Which pressure gives AlB3N4 (Imm2) a band gap of 1.814 eV, within 0.030 eV? Runs with PBE+D3(BJ) in VASP 6.6.1 settle it. Runs are possible only at the following settings: 0, 2, 4 and 6 GPa.

Starting at 0 GPa gives 2.268 eV. Starting at the extreme setting left a value that is too high. Every remaining setting lies on one side. The next run uses 2 GPa and gives 2.000 eV. The last two results, joined by a straight line, hit the target at about 3.4 GPa. A run at 4 GPa, the nearest setting, gives 1.805 eV. Close enough to the target. Search finished after three runs.